This entry finds the biaxial strain in the (001) plane at which the volume per atom of MnAlO3 (P-1) reaches 10.165 Å³, within 0.030 Å³. Calculations with MACE-MPA-0 in MACE supply each value. Runs are possible at -2.4, -1.2, 0, +1.2 and +2.4 % only.

The search begins at 0 %, which yields 9.880 Å³. The current value is too low. It is known that stretching a crystal usually gives it more volume. This points the search to +1.2 %, and the run there gives 10.026 Å³.

A straight line through the two latest results meets the target near +2.3 %. The closest available setting is +2.4 %, which gives 10.179 Å³. With this result inside the tolerance, the search concludes after three runs.

For reference, the table lists each run in the order in which it was performed.

| strain (%) | volume per atom (Å³) |
|---|---|
| 0 | 9.880 |
| 1.2 | 10.026 |
| 2.4 | 10.179 |